We run GPAW 26.7.0 with PBE at several values of the pressure until the lattice parameter c of SrSnS3 (R3m) lies within 0.03 Å of 25.52 Å. We restrict the calculations to the settings 0, 1, 2 and 3 GPa, since the setup admits no others.

Starting at 2 GPa, we find 25.34 Å. The current value is too low. Since pressure usually shortens the lattice parameters, the search moves to 0 GPa, which gives 25.75 Å.

Drawing a straight line through the last two results, we expect the target at about 1.1 GPa. The run at 1 GPa, the nearest setting, yields 25.53 Å. This lies within the tolerance, and the search ends after three runs.